This section determines the pressure at which the band gap of CdS (wurtzite) reaches 2.15 eV, within 0.01 eV. The answer is obtained from HSE06@PBE calculations in GPAW. Structural relaxation preceded the calculations and was carried out with PBEsol. The available runs are restricted to the settings 0, 1.5, 3, 4.5 and 6 GPa.

The initial run is made at 0 GPa and gives 2.11 eV. Because the initial run was made at the extreme setting and its value was too low, the search could continue in one direction only. At 3 GPa the value is 2.23 eV. From the last two runs, a linear estimate puts the target at approximately 1.0 GPa. The next run is therefore at 1.5 GPa, the nearest setting available, and gives 2.17 eV. The results for 0 GPa and 1.5 GPa enclose the target of 2.15 eV, but both miss it by more than the tolerance, and no other setting lies between them. The best available result is 2.17 eV, for 1.5 GPa. A linear estimate puts the target at about 1.0 GPa.